This section shows how to search a set of 16 films with (101) faces for a minimum direct gap of 2.5 eV, within 0.2 eV. The minimum direct gap of each candidate is calculated in turn with r2SCAN in the unnamed code. Before we begin, it is helpful to see the mean nearest-neighbour distance of each candidate. The values in the table come from earlier calculations.

| candidate | crystal structure | film | mean nearest-neighbour distance (Å) |
|---|---|---|---|
| HfGeO4(101) | I4_1/a | 8.8 Å | 1.8123 |
| BaAlGeF(101) | P4/nmm | 7.7 Å | 2.5269 |
| ZrO2(101) | P4_2/nmc | 14.7 Å | 2.0672 |
| Bi2TeO2(101) | I4/mmm | 3.8 Å | 2.3033 |
| SiO2(101) | P4_12_12 | 8.2 Å | 1.6228 |
| SrB2C2(101) | I4/mcm | 8.9 Å | 1.7361 |
| GeO2(101) | P4_12_12 | 12.3 Å | 1.7593 |
| Ba3Lu2O6(101) | I4/mmm | 12.6 Å | 2.2504 |
| YVO4(101) | I4_1/a | 13.7 Å | 1.8050 |
| Mg4SiGe(101) | P4/mmm | 10.9 Å | 2.7132 |
| HfSnO4(101) | I4_1/amd | 9.7 Å | 1.9526 |
| MgTaNbO6(101) | P-42_1m | 8.4 Å | 1.8958 |
| TiO2(101) | I4_1/amd | 10.5 Å | 1.8628 |
| BeO(101) | P4_2/mnm | 11.6 Å | 1.5719 |
| SrAlGaS4(101) | P4/nbm | 9.2 Å | 2.3127 |
| SrAlGaSe4(101) | P4/nbm | 9.6 Å | 2.4510 |

Within films with (101) faces, earlier results show that the minimum direct gap is mostly smaller when the mean nearest-neighbour distance is larger. This observation guides the choice that follows.

The first candidate is Ba3Lu2O6(101), with a calculated minimum direct gap of 3.1 eV.

The result lies above the target. We therefore turn to SrAlGaS4(101), which has a larger mean nearest-neighbour distance of 2.3127 Å, and obtain 3.0 eV.

We are above the target, so we look for a larger mean nearest-neighbour distance. The choice falls on SrAlGaSe4(101), with 2.4510 Å, which gives 2.4 eV.

This crystal meets the target within the tolerance, which concludes the search.